This section finds the biaxial strain in the (001) plane at which the mean nearest-neighbour distance of CdSiAs2 (I-42d) comes to 2.4436 Å, within 0.0010 Å, using calculations with WC in GPAW 26.7.0. Calculations are available only at 0, +1.5, +3 and +4.5 %.

The search begins at 0 %, which gives 2.4343 Å. So far the value is too low. It is known that stretching a crystal usually moves its atoms apart, and this points to +1.5 % as the next setting. The calculation there gives 2.4434 Å. The target is reached within the tolerance, and the search finishes here.